Using PBE in VASP 6.6.1, we look for the pressure that brings the band gap of Sr2ZrSnO6 (P4/mmm) to 4.0 eV, within 0.1 eV. The crystal structures were relaxed beforehand with PBEsol, and these calculations start from those structures. Now, runs can be done at 0, 3, 6, 9 and 12 GPa, but not at any other setting.

Beginning at 9 GPa, the result is 4.4 eV. That is too high, and from a single run we can't tell which way to move, so the second run goes at 6 GPa. It gives 4.2 eV.

A straight line through the last two runs reaches the target at about 3.0 GPa. The nearest setting we can use is 3 GPa, and it gives 4.0 eV. This lands close enough to 4.0 eV, so we are done after three runs.